Aim: find among 14 crystals of space group C2/m one whose volume per atom is 13.75 Å³, within 0.70 Å³. Candidates are run one by one with PBEsol in VASP.

Each candidate's mean atomic mass is already on hand and is given in the table below.

| candidate | mean atomic mass (u) |
|---|---|
| SnPb5Se6 | 136 |
| Ta3Nb4N7 | 72 |
| CaLaPd4Ge4 | 90 |
| AuSe | 138 |
| Zn2GePb2O8 | 57 |
| Na2RuO3 | 33 |
| Si4Ge | 37 |
| InAg2 | 110 |
| Sn2TeS | 99 |
| Li2ScBiS4 | 50 |
| NaMnO2 | 27 |
| Sr2WO5 | 55 |
| V2CrInO8 | 33 |
| AlCu | 45 |

The choice is steered by earlier results for crystals of space group C2/m, in which mean atomic mass and volume per atom mostly rise together, a higher mean atomic mass going with a larger volume per atom.

The calculation for CaLaPd4Ge4, the first candidate, gives 18.76 Å³.

Too high. Moving to a lower mean atomic mass, we try Zn2GePb2O8 (57 u), which gives 13.28 Å³.

That matches the target of 13.75 Å³. Search closed after two runs.